The pressure at which the maximum zone-centre phonon frequency without LO shift of HfSe2 (CdI2 type) reaches 227 cm⁻¹, within 1 cm⁻¹, is sought by calculations with PBE+D3(BJ) in GPAW 26.7.0. Runs are restricted to 0, 1, 2 and 4 GPa.

At 0 GPa, a value of 220 cm⁻¹ is obtained in the first run.

2 GPa was chosen next and gave 227 cm⁻¹. It was selected because the first run, made at an extreme setting, gave a value that was too low, which leaves only the settings on one side.

The result is close enough to 227 cm⁻¹, so the search is ended. In total, two runs were made.